This section determines the pressure at which the lattice parameter a of Al2GaInSbAs3 (Pm) reaches 7.148 Å, within 0.005 Å, using PET-OMAD-S calculations in UPET. Calculations are available only at the settings 0, 1, 2 and 3 GPa.

At 0 GPa, the initial run gives 7.249 Å. The value obtained so far is too high. Since pressure usually shortens the lattice parameters, the next run uses 2 GPa, which gives 7.179 Å. The last two runs, joined by a straight line, point to roughly 2.9 GPa. At 3 GPa, the closest setting that can be used, the result is 7.149 Å. With the result inside the tolerance, the search is complete after three runs.